Goal: an electron affinity of 3.98 eV for MoTe2 (P6_3/mmc), within 0.01 eV, by choosing the number of layers. Method: r2SCAN+rVV10, run in VASP 6.6.1. Only the settings 1, 2, 3 and 4 layers are open to us.

First run: at 1 layer, the result is 3.91 eV.

The first run used an extreme setting. Its value is too low. Only settings on one side remain. The next run uses 3 layers. It gives 3.98 eV. This meets the target within the tolerance. The search took two runs.